At which biaxial strain in the (001) plane does Ga2SbP (P-4m2) reach a density of 4.96 g/cm³, within 0.01 g/cm³? We answer that by running PET-OMAD-S calculations in UPET 0.3.1. We can only run it at 0, +1, +2 and +3 %, so those are the settings to pick from.

Our first run is at 0 %, and it comes out at 5.05 g/cm³.

So far the result is too high. The physics helps here: stretching a crystal usually lowers its density. Following that, we pick +1 %, which comes out at 5.00 g/cm³.

A straight line through the last two runs hits the target at about +1.8 %. The nearest setting we can use is +2 %, which gives 4.95 g/cm³.

That's within the tolerance of the target, so we can stop here.